Among 12 crystals of four elements, one with a maximum zone-centre phonon frequency without LO shift of 550.8 cm⁻¹ to within 20.0 cm⁻¹ was sought. Candidates were calculated one at a time with SevenNet-l3i5 in SevenNet 0.13.0.

Already available for all candidates is the mean atomic mass, as listed here.

| candidate | structure | mean atomic mass (u) |
|---|---|---|
| MgAg2SnS4 | Ama2 | 60.9 |
| KLiTa2O6 | Cmmm | 50.4 |
| YTiAl2O6 | I-42m | 28.7 |
| ZrHfNb2O8 | Pmm2 | 48.6 |
| Sr2RuBiO6 | P4/mmm | 58.1 |
| CoNiPt2Ge4 | Pm | 99.8 |
| Li2NbVS6 | R-3 | 35.0 |
| InBiSO2 | I4mm | 77.6 |
| Zn2CdHg3O6 | P3m1 | 78.4 |
| ScTaFeRu | P4mm | 95.7 |
| Ca2NbBiO6 | P4/mmm | 47.8 |
| Mg3ZnSi2O8 | Pmc2_1 | 23.0 |

Among crystals of four elements, a higher mean atomic mass has mostly gone with a lower maximum zone-centre phonon frequency without LO shift in earlier results, and the choice of candidates follows this trend.

To begin, MgAg2SnS4 is taken, giving a maximum zone-centre phonon frequency without LO shift of 336.3 cm⁻¹. Since the value falls short, a candidate with a lower mean atomic mass comes next. That is Li2NbVS6 (35.0 u), which gives 404.1 cm⁻¹. Since the value is below the target, the next choice is Mg3ZnSi2O8, whose mean atomic mass is lower at 23.0 u. The result is 940.3 cm⁻¹. Joining the last two results by a straight line gives an estimated mean atomic mass of about 31.7 u, and YTiAl2O6, with 28.7 u, is the closest candidate left. Its result is 786.9 cm⁻¹. Based on the results so far and the rule guiding the search, the sought crystal should have a mean atomic mass between 28.7 u and 35.0 u. None of the untried candidates falls in this interval, so the search ended without a match after four runs. The closest result was that of Li2NbVS6, at 404.1 cm⁻¹.